Which of 10 crystals that contain scandium has an effective hole mass of 0.70 mₑ, within 0.07 mₑ? We calculate the effective hole mass one candidate at a time with r2SCAN in the unnamed plane-wave code. The table below lists the band gap for each candidate, taken from earlier calculations.

| candidate | band gap (eV) |
|---|---|
| ScAlN2 (P-6m2) | 2.231 |
| LaSc2S4Cl (P4/mmm) | 0.985 |
| Sc3BN4 (Cmc2_1) | 1.147 |
| ScGaSi2O7 (C2) | 4.877 |
| ScAl2N3 (P3m1) | 3.343 |
| Sc4AlN5 (I4/mmm) | 0.435 |
| ScAlGa6O12 (P1) | 3.487 |
| Sc3Al2N5 (I4/mmm) | 0.698 |
| ScZnTlO4 (R3m) | 1.335 |
| ScAlGa2N4 (P-42m) | 3.001 |

To choose candidates, we use a trend from earlier results: among crystals that contain scandium, a larger band gap mostly comes with a larger effective hole mass. We start with Sc4AlN5, which gives 0.35 mₑ. The result falls short of the target. Next comes Sc3Al2N5, whose band gap is larger at 0.698 eV, and it yields 0.35 mₑ. Too low, so we turn to a larger band gap and pick Sc3BN4 (1.147 eV). The result is 1.11 mₑ. A straight line through the last two results places the target at a band gap of about 0.905 eV. Among the remaining candidates, LaSc2S4Cl comes nearest, with 0.985 eV, and gives 0.62 mₑ. The search uses four runs in total. Its results and its guiding rule narrow the band gap down to the range between 0.985 eV and 1.147 eV. The list of untried candidates contains nothing in that range, so we end the search with LaSc2S4Cl as the closest case, at 0.62 mₑ.